Runs with PBEsol in the unnamed code are used to find the biaxial strain in the (100) plane at which the volume per atom of TaNbV2O10 (Pm) equals 12.708 Å³ within 0.030 Å³. Calculations are available only at the following settings: -2.4, -1.2, 0, +1.2 and +2.4 %.

At -2.4 %, the result is 12.632 Å³. So far the result is too low. It is known that stretching a crystal usually gives it more volume. The search therefore continues with 0 % and obtains 12.918 Å³. Drawing a straight line through the last two results puts the target near -1.8 %. At the nearest setting, -1.2 %, the result is 12.759 Å³. Between the neighbouring settings -2.4 % and -1.2 % the result passes the target value of 12.708 Å³, but neither lies within the tolerance. The best available setting is -1.2 %, which gives 12.759 Å³. Interpolating linearly puts the target at about -1.7 %.

All runs from this section are collected in the following table in the order they were carried out.

| strain (%) | volume per atom (Å³) |
|---|---|
| -2.4 | 12.632 |
| 0 | 12.918 |
| -1.2 | 12.759 |